Goal: a minimum optical phonon frequency of 99.4 cm⁻¹ (tolerance 2.0 cm⁻¹) among 11 crystals of space group R3m. Method: LDA in SIESTA 5.4.2, one candidate per run.

The volume per atom of each candidate is known from earlier calculations and is listed below.

\begin{tabular}{lr}
\hline
candidate & volume per atom (Å³) \\
\hline
AuBiPI & 26.5 \\
GaInS2 & 22.7 \\
GaInSe2 & 26.0 \\
NaBiPI & 28.0 \\
Zr2BrN2Cl & 17.3 \\
ReSeS & 17.7 \\
SiPbAs2 & 28.0 \\
Sb2Te2Se & 29.6 \\
InSbS3 & 22.2 \\
GaInTe2 & 31.6 \\
SiPbSbAs & 32.0 \\
\hline
\end{tabular}

Earlier results for crystals of space group R3m show that those with a larger volume per atom mostly have a lower minimum optical phonon frequency. I use this to guide the choice. My first calculation was for Sb2Te2Se. It gave 57.5 cm⁻¹. Since the value falls short of the target, I took GaInS2, whose volume per atom is smaller at 22.7 Å³. The result was 58.0 cm⁻¹. To bring the value up, I picked Zr2BrN2Cl, with a smaller volume per atom (17.3 Å³), and got 100.1 cm⁻¹. This crystal is the one I was looking for.